The task is to find, among 11 crystals that contain hafnium, one whose formation energy equals -0.7471 eV/atom to within 0.0900 eV/atom. Candidates are calculated one after another with r2SCAN, using VASP. Previous calculations have established the mean nearest-neighbour distance of all the candidates, which are summarised in the table below.

| candidate | structure | mean nearest-neighbour distance (Å) |
|---|---|---|
| Hf3Nb3C4 | P3m1 | 2.2028 |
| HfCo2NiSi4 | Pm | 2.3354 |
| HfTiPb2O6 | P4/mmm | 2.1453 |
| ZrHf2W3N6 | P3 | 2.0927 |
| Hf2VC3 | P2_1/m | 2.1887 |
| Hf2NiPtSi4 | Pm | 2.5025 |
| HfTiSi3Ge | Cm | 2.5395 |
| Hf2GeSnO8 | Pmmn | 1.9710 |
| HfVC | P3m1 | 2.1274 |
| HfTi5Ge4 | P4/m | 2.6067 |
| ZrHf2SiO8 | Pm | 1.9488 |

The choice of candidates is guided by a trend seen in earlier results for crystals that contain hafnium, in which a larger mean nearest-neighbour distance is mostly accompanied by a higher formation energy.

Calculated first, Hf2NiPtSi4 has a formation energy of -0.5875 eV/atom.

With the value above the target, HfCo2NiSi4 is chosen for its smaller mean nearest-neighbour distance of 2.3354 Å. Its result is -0.3557 eV/atom.

Here the rule of thumb fails: HfCo2NiSi4 moves the result away from the target, showing that the mean nearest-neighbour distance does not tell the whole story. The search carries on. With the value above the target, Hf3Nb3C4 is chosen for its smaller mean nearest-neighbour distance of 2.2028 Å. Its result is -0.6860 eV/atom.

That matches the target of -0.7471 eV/atom, so this crystal is the one being looked for.